We search for the share of Ti replaced by Zr that brings the volume per atom of Hf4Ti3IrSi8 (Pm) to 16.266 Å³ within 0.060 Å³, using PBEsol in the unnamed plane-wave code. We can run calculations only at 0, 33.3, 66.7 and 100 %.

Starting at 66.7 %, the result is 16.147 Å³. That lies below the target. One run cannot show which way to move, so the next run goes to 33.3 % and gives 15.781 Å³.

That moves away from the target, so we switch to 100 % on the other side and get 16.468 Å³. This search ends without a qualifying setting. The neighbouring settings 66.7 % and 100 % bracket the target of 16.266 Å³, and neither falls within the tolerance. The closest result belongs to 66.7 %, at 16.147 Å³. Linear interpolation between the two results gives about 79 % for the target.